**Pressure and the volume per atom of SrLa2SnO6 (P2_1/c)**

The task is to find the pressure that brings the volume per atom of SrLa2SnO6 (P2_1/c) to 15.467 Å³. A deviation of up to 0.040 Å³ is accepted. We use PBEsol in GPAW. We can compute results at 0, 1.5, 3 and 6 GPa, and at no other setting.

The first run, at 1.5 GPa, gives 15.223 Å³. The value so far is too low. It is known that pressure lowers the volume per atom. The next run therefore used 0 GPa and gave 15.473 Å³. This is close enough to the target of 15.467 Å³. The search stops here.